### Al2Co2Cu (R-3m): the biaxial strain in the (0001) plane needed for a wanted mean nearest-neighbour distance

I search for the biaxial strain in the (0001) plane that brings the mean nearest-neighbour distance of Al2Co2Cu (R-3m) to 2.5466 Å ± 0.0020 Å, calculating with EAM in LAMMPS. The settings I can compute are limited to -3.6, -2.4, -1.2 and 0 %.

At -2.4 %, the result is 2.5586 Å. Result so far: too high. It is known that stretching a crystal usually moves its atoms apart, which points to -3.6 %. That run gives 2.5467 Å. That is within the tolerance, so the search ends here.